**A crystal with a chosen mean nearest-neighbour distance among crystals of three elements**

Here is how I searched the 11 crystals of three elements for one with a mean nearest-neighbour distance of 2.56 Å, to within 0.02 Å. Each mean nearest-neighbour distance was calculated separately with r2SCAN+D3(BJ) in VASP.

For every candidate the mean atomic mass was already available, as the table below shows.

| candidate | structure | mean atomic mass (u) |
|---|---|---|
| In3SbTe6 | R3m | 123.18 |
| Ga2TeSe | P-3m1 | 86.50 |
| AlSnTe3 | P-31m | 105.70 |
| W3MoS8 | Imm2 | 75.33 |
| W4Se5S3 | Pm | 102.20 |
| GaAlP2 | Cm | 39.66 |
| PtSnTe4 | P3m1 | 137.36 |
| Zr4Te5Se3 | Pm | 103.32 |
| SrTl2O2 | R-3m | 105.68 |
| ZrTeS2 | Pm | 70.74 |
| Zr2Te3Se | Pm | 107.37 |

The choice was guided by earlier results for crystals of three elements, where those with a higher mean atomic mass mostly also have a larger mean nearest-neighbour distance.

To begin with I took Ga2TeSe, which gave 2.50 Å. This was too low, which called for a higher mean atomic mass. I chose W4Se5S3 at 102.20 u, and the result was 2.46 Å. Against expectation, the value for W4Se5S3 drifted away from the target, a sign that the mean atomic mass is not all that matters. I went on searching. To bring the value up, the next candidate needed a higher mean atomic mass, so I took Zr2Te3Se (107.37 u), which gave 2.79 Å. Since the result was above the target, I moved to SrTl2O2, with a lower mean atomic mass of 105.68 u, and got 2.55 Å. This is therefore the crystal the search was meant to find, reached after four runs.